**Crystals of space group Fd-3m and the search for a wanted formation energy**

This section searches 12 crystals of space group Fd-3m for a formation energy of -0.369 eV/atom, with a tolerance of 0.050 eV/atom. We compute the formation energy of one candidate after another with LDA in SIESTA. For each candidate, the mean nearest-neighbour distance is already known from previous calculations. The table collects these values.

```json
[
  {"candidate": "WMo", "mean nearest-neighbour distance (Å)": 2.710},
  {"candidate": "Cu3S4", "mean nearest-neighbour distance (Å)": 2.238},
  {"candidate": "LiGa", "mean nearest-neighbour distance (Å)": 2.633},
  {"candidate": "SnSe2", "mean nearest-neighbour distance (Å)": 2.717},
  {"candidate": "SnTe2", "mean nearest-neighbour distance (Å)": 2.979},
  {"candidate": "TiW", "mean nearest-neighbour distance (Å)": 2.712},
  {"candidate": "Ti2C", "mean nearest-neighbour distance (Å)": 2.078},
  {"candidate": "VW", "mean nearest-neighbour distance (Å)": 2.636},
  {"candidate": "LiZn", "mean nearest-neighbour distance (Å)": 2.558},
  {"candidate": "TaW", "mean nearest-neighbour distance (Å)": 2.757},
  {"candidate": "SrCaF4", "mean nearest-neighbour distance (Å)": 2.350},
  {"candidate": "Co3O4", "mean nearest-neighbour distance (Å)": 1.875}
]
```

For crystals of space group Fd-3m, previous results indicate that mean nearest-neighbour distance and formation energy mostly rise together, so that a larger mean nearest-neighbour distance points to a higher formation energy. This serves as a guide in the search. We begin with TiW, which gives -0.068 eV/atom. Too high a value calls for a smaller mean nearest-neighbour distance. With 2.633 Å, LiGa fits, and its calculation yields -0.386 eV/atom. The result meets the target of -0.369 eV/atom, so this crystal is the one sought.